The density of 13 crystals of the NiAs type is calculated one candidate at a time, with PBE in VASP 6.6.1, until one reaches 13.1 g/cm³ within 0.3 g/cm³.

Each candidate is listed with its known mean atomic mass:

| candidate | mean atomic mass (u) |
|---|---|
| IrSn | 155.5 |
| WSn | 151.3 |
| ZnSe | 72.2 |
| TiOs | 119.0 |
| CdSe | 95.7 |
| BAs | 42.9 |
| BBi | 109.9 |
| GdN | 85.6 |
| KCl | 37.3 |
| InAs | 94.9 |
| AlAs | 51.0 |
| PbSe | 143.1 |
| GaAs | 72.3 |

Within crystals of the NiAs type, earlier results show mean atomic mass and density mostly rising together, a higher mean atomic mass with a higher density. This guides the search.

First candidate: InAs. Its density comes out as 6.5 g/cm³.

The result lies below the target, so IrSn is tried next, as its mean atomic mass is higher (155.5 u). It gives 13.0 g/cm³.

IrSn meets the target with 13.0 g/cm³, after two runs.